Search over share of Ag replaced by Au for a chosen volume per atom of Al3Ag (Cu3Au type)

This search sought the share of Ag replaced by Au giving Al3Ag (Cu3Au type) a volume per atom of 16.44 Å³, within 0.02 Å³. All runs used MACE-MPA-0 with MACE. Runs were possible only at 0, 25, 50, 75 and 100 %.

A first calculation at 0 % returned 16.68 Å³. An initial value above the target, obtained at the limit of the range, left settings on only one side to try. Next was 50 %: 16.45 Å³. As this lay within the tolerance, the search stopped here, having used two runs.